## Finding the biaxial strain in the (001) plane at which CdS (zinc blende) reaches a wanted density

This search targets a density of 4.68 g/cm³ (within 0.02 g/cm³) for CdS (zinc blende), varying the biaxial strain in the (001) plane. All runs use Stillinger-Weber in LAMMPS 22 Jul 2025. Runs can be performed at 0, +1.5, +3 and +4.5 %, but not at any intermediate setting.

A first run at 0 % gives 4.83 g/cm³. Because stretching a crystal usually lowers its density, a value that is too high points toward +1.5 %. That run gives 4.74 g/cm³. By a linear estimate the target lies near +2.5 %. The nearest setting we can use is +3 %, which gives 4.65 g/cm³. We close the search with +3 % as the best setting, at 4.65 g/cm³, though it is outside the tolerance. The target of 4.68 g/cm³ lies between the results for the neighbours +1.5 % and +3 %, and a straight line between them meets it at about +2.5 %.

The runs are gathered in the table that follows, in the order they were performed.

| strain (%) | density (g/cm³) |
|---|---|
| 0 | 4.83 |
| 1.5 | 4.74 |
| 3 | 4.65 |